## Search for the biaxial strain in the (111) plane that gives OsSi (P2_13) a target volume per atom

The biaxial strain in the (111) plane is to be found at which OsSi (P2_13) has a volume per atom of 13.74 Å³, within 0.04 Å³. Calculations are done with r2SCAN in VASP. The available settings are limited to -2, -1, 0, +1 and +2 %.

The first run is made at 0 %. Result: 13.52 Å³. So far the result is too low. It is known that stretching a crystal usually gives it more volume. The next setting was therefore +1 %, which gave 13.73 Å³. The target of 13.74 Å³ is met within the tolerance. The search is complete after two runs.